This search concerns 9 crystals that contain sulfur, of which one with a density within 0.10 g/cm³ of 4.73 g/cm³ is to be found. Each candidate is evaluated separately in VASP with PBEsol.

The candidates and their previously known mean atomic masses are as follows.

\begin{tabular}{lrr}
\hline
candidate & structure & mean atomic mass (u) \\
\hline
ZnCd3Se2S2 & R3m & 78.1 \\
Be4SeS3 & P-43m & 26.4 \\
Ag2S & P6\_3/mmc & 82.6 \\
Zn3SeS2 & R3m & 56.5 \\
Zn4SO3 & Pm-3m & 42.7 \\
Ga2Cu2Se3S & I4/mmm & 66.9 \\
MgZn5S6 & R3 & 45.3 \\
Ge4Se3S5 & Cm & 57.3 \\
MgCu2SnS4 & I-4 & 49.8 \\
\hline
\end{tabular}

Among crystals that contain sulfur, a higher mean atomic mass has mostly been found together with a higher density in earlier results, and the search is guided accordingly.

Starting with MgZn5S6, a value of 3.80 g/cm³ was obtained.

Being below the target, the result points to a higher mean atomic mass. For Zn3SeS2 (mean atomic mass 56.5 u), the calculation gave 4.63 g/cm³.

This crystal reproduces 4.73 g/cm³ within the tolerance and is therefore the one that was looked for.